**Selection of a crystal with a target band gap from crystals that contain gallium**

A band gap of 0.16 eV, within 0.02 eV, is the target of this search among 9 crystals that contain gallium. For each candidate, the band gap is obtained from a separate PBEsol calculation in Quantum ESPRESSO. The candidates are listed below together with their mean atomic mass, which is known beforehand.

| candidate | structure | mean atomic mass (u) |
|---|---|---|
| Ga2InB2P5 | I-4m2 | 43.08 |
| AlGaIn4N6 | Pc | 53.34 |
| AlGa3Sb2P2 | Pmm2 | 67.70 |
| Ga2Sb3P5 | R3m | 65.96 |
| YGaIn4N6 | P-3m1 | 58.50 |
| GaBSbN | P3m1 | 54.08 |
| GaHgSbSe | R3m | 117.76 |
| Y2GaInO6 | R3 | 45.83 |
| LaGaHg | P-6m2 | 136.41 |

Among crystals that contain gallium, earlier results show that the band gap is mostly smaller where the mean atomic mass is higher. The candidates are chosen with this in mind. For Ga2InB2P5, the first candidate, the calculated band gap is 0.36 eV. A higher mean atomic mass is sought in the next candidate because the last result lies above the target. This leads to AlGaIn4N6, with 53.34 u, which gives 0.17 eV. For AlGaIn4N6, the calculated value of 0.17 eV is sufficiently close to the target, so no further candidates are needed.